At what strain along [100] under uniaxial stress does Nb2O5 (Cmmm) reach a minimum direct gap of 2.119 eV, within 0.004 eV? I addressed this with a series of PBEsol calculations in VASP 6.6.1. Calculations can be carried out only at the following settings: -0.8, 0, +0.8 and +1.6 %.

My first run used 0 % and gave a value of 2.174 eV. With the result above the target and no direction yet known, I tried +0.8 % next, which gave 2.145 eV. The last two runs, joined by a straight line, point to about +1.52 %. At +1.6 %, the closest available setting, I obtained 2.117 eV. This is close enough to 2.119 eV to fall within the tolerance, so no further runs were needed.